For KLaSn2O6 (P4/mmm), the goal is a minimum direct gap of 1.98 eV within 0.02 eV, and vdW-DF-cx calculations in VASP 6.6.1 are used to find the biaxial strain in the (001) plane that achieves it. The crystal structures used here had been relaxed beforehand with a different method, r2SCAN. Because the runs could be performed only at 0, +0.8, +1.6 and +2.4 %, the search for the wanted value is restricted to these settings.

At 0 %, the initial run gives 2.08 eV. With the first run at a limit of the range and its value too high, the search could move in one direction only. It turned next to +1.6 %, and the result was 1.85 eV. Following a linear estimate of about +0.70 % from the last two runs, we take the closest available setting, +0.8 %, which gives 1.97 eV. The result falls within the tolerance, which ends the search after three runs.